Band gap of Ga2TeSeS (Cc) as a function of shear strain between [010] and [001]

The question is what shear strain between [010] and [001] brings the band gap of Ga2TeSeS (Cc) to 2.763 eV, give or take 0.003 eV. It is settled by HSE06 calculations in VASP 6.6.1. The structures had been relaxed beforehand with r2SCAN. The available settings are 0, +1.5, +3 and +4.5 %, and no others.

A first run is made at +3 %. It gives 2.723 eV. The value is below the target. With only one run the direction is unclear, so +4.5 % is tried next, giving 2.687 eV.

On a linear estimate the target lies at about +1.3 %. The nearest setting that can be used is +1.5 %. It gives 2.756 eV. That moved towards the target without reaching it, so the next run goes further, to 0 %. It gives 2.773 eV. The search ends without a match. 0 % and +1.5 % are neighbours among the available settings, and their results bracket 2.763 eV, yet both fall outside the tolerance. The closer one is +1.5 %, with 2.756 eV. Linear interpolation puts the target at about +0.9 %.